Search over biaxial strain in the (001) plane for GePb7O8 (Cm). Goal: strain normal to the plane -1.066 % ± 0.200 %. Each run uses rev-vdW-DF2 in VASP 6.6.1. The available settings are limited to -2, -1, +1 and +2 %.

Run 1 at -2 % yields 1.882 %. Current result: too high. Because a crystal that is stretched in a plane usually gets thinner across it, the search moves to -1 %. Result: 0.938 %. By a linear estimate the target lies at about +1.1 %. The next run is at the nearest available setting, +1 %: -0.992 %. The target is -1.066 %, and this result is within tolerance. The search ends after three runs.